# On the biaxial strain in the (100) plane required for a prescribed mean nearest-neighbour distance of Zn5TeSe4 (I-4m2)

This study seeks the biaxial strain in the (100) plane that brings the mean nearest-neighbour distance of Zn5TeSe4 (I-4m2) to 2.4712 Å, within 0.0020 Å, by means of PBE+D3(BJ) calculations with CP2K. The available runs are restricted to settings of -2, -1, 0, +1 and +2 %.

The search starts at +1 % and returns 2.4912 Å. The value obtained so far is too high. Since stretching a crystal usually moves its atoms apart, the next run used 0 %, which gave 2.4838 Å. From a linear estimate through the last two points, the target is expected near −1.7 %. We therefore run at −2 %, the closest available setting, and obtain 2.4590 Å. A linear estimate from the last two runs gives about −1.0 %. The nearest setting that can be used is −1 %, yielding 2.4712 Å. This value lies within the tolerance, and the search therefore ends after four runs.